Finding a crystal with a given effective electron mass among crystals that contain boron

Which of 12 crystals that contain boron has an effective electron mass of 0.419 mₑ, within 0.020 mₑ? To answer this, the effective electron mass was calculated for one candidate at a time with TASK in VASP. For every crystal, the structure entering these calculations had first been relaxed with r2SCAN.

Earlier calculations provide the minimum direct gap of each candidate, as given in the table below.

```
candidate,minimum direct gap (eV)
Cu2B2SeS3 (C2),2.2
SrGaBO4 (Pnma),6.0
Sc2In2BN5 (R3m),2.2
B4AsP3 (R3m),3.1
B7P2N5 (I-4m2),1.4
GaB2SbAs2 (P3m1),0.7
Al3BAsP3 (Pmm2),1.5
BSi2As (I-42d),0.5
B4PN3 (Pm),2.0
GaPbBO4 (Pnma),4.8
GaBAsP (Pmm2),0.9
Ga2BP3 (I-4m2),1.2
```

The choice of candidates was guided by earlier results for crystals that contain boron, in which those with a larger minimum direct gap mostly show a larger effective electron mass.

The first candidate is BSi2As, with a calculated effective electron mass of 0.276 mₑ. Since the value is below the target, the next choice is Al3BAsP3, whose minimum direct gap is larger at 1.5 eV. The result is 0.390 mₑ. Joining the last two results by a straight line gives an estimated minimum direct gap of about 1.8 eV, and B4PN3, with 2.0 eV, is the closest candidate left. Its result is 0.410 mₑ. This matches 0.419 mₑ within the tolerance, and the search ends with this crystal.